This part asks at which pressure the minimum direct gap of K2Na2I2O (I4/mmm) comes to 1.38 eV, with a tolerance of 0.01 eV. To answer this, calculations were run with LDA in Quantum ESPRESSO. A separate method, PBEsol, was used to relax the crystal structures before these calculations were made. No settings other than 0, 1, 2 and 4 GPa can be used in the calculations.

The search starts at 0 GPa, where the result is 1.34 eV. Since the first result was too low and it came from the setting at the very end of the range, the search had to move in the only direction left. This led to 1 GPa, which gave 1.38 eV. With this value inside the tolerance, the search is finished.